Maximum zone-centre phonon frequency without LO shift as a criterion for choosing among crystals of space group Pm

This entry searches 9 crystals of space group Pm for a maximum zone-centre phonon frequency without LO shift of 538 cm⁻¹, allowing a deviation of 30 cm⁻¹. Each candidate is calculated separately with PBE in the unnamed code.

Earlier calculations provide the mean nearest-neighbour distance for every candidate. These values are given in the following table.

\begin{tabular}{lr}
\hline
candidate & mean nearest-neighbour distance (Å) \\
\hline
AlInAsP & 2.463 \\
Mg2ZnCdS4 & 2.425 \\
Si3Ge2SnN8 & 1.787 \\
Mg3Zn4CdO8 & 2.002 \\
Mg2ZnCdSe4 & 2.551 \\
LaGd3O6 & 2.320 \\
SiGe5N8 & 1.821 \\
Mg2ZnCdTe4 & 2.756 \\
Ga3InN4 & 1.985 \\
\hline
\end{tabular}

Within crystals of space group Pm, earlier calculations show that a lower maximum zone-centre phonon frequency without LO shift mostly accompanies a larger mean nearest-neighbour distance. Candidates are chosen with this in mind. For Mg3Zn4CdO8, the first candidate, the calculation yields 577 cm⁻¹. Being too high, this result points to a crystal with a larger mean nearest-neighbour distance. The choice falls on LaGd3O6 (2.320 Å), which yields 536 cm⁻¹. Since this result is within the tolerance, the crystal in question is the one looked for.